**Log: screening crystals of four elements by Young's modulus**

Using MACE-MPA-0 in MACE 0.3.16, I compute the Young's modulus of one candidate after another among 12 crystals of four elements until one is at 317 GPa to within 8 GPa. Earlier calculations give the following volumes per atom for the candidates:

\begin{tabular}{lrr}
\hline
candidate & structure & volume per atom (Å³) \\
\hline
Al4Sb2AsP & Ama2 & 25.426 \\
TiSnS2O2 & Cmmm & 16.047 \\
HfNbCr2N2 & P4mm & 11.608 \\
ZrHfNb2O8 & C222 & 13.884 \\
CoNiSiGe & Pmmm & 11.667 \\
ZrZn4Bi2P2 & P4/mmm & 23.314 \\
Mn2ZnCdTe4 & Pm & 33.127 \\
Cd4Te2SeS & P3m1 & 32.429 \\
Ca2TiSnO6 & P4/mmm & 12.608 \\
BaSrAl4Ga4 & C2/m & 22.114 \\
Co3PtSiGe3 & Pm & 13.724 \\
CoCuAgRh & P1 & 13.978 \\
\hline
\end{tabular}

Previous results for crystals of four elements link a larger volume per atom with a lower Young's modulus in most cases, and I choose the next candidate with that in mind.

First run: CoNiSiGe, with a Young's modulus of 70 GPa. Too low. I moved to HfNbCr2N2, whose volume per atom is smaller (11.608 Å³), and got 312 GPa. Good enough: this crystal meets the target, and it took two runs.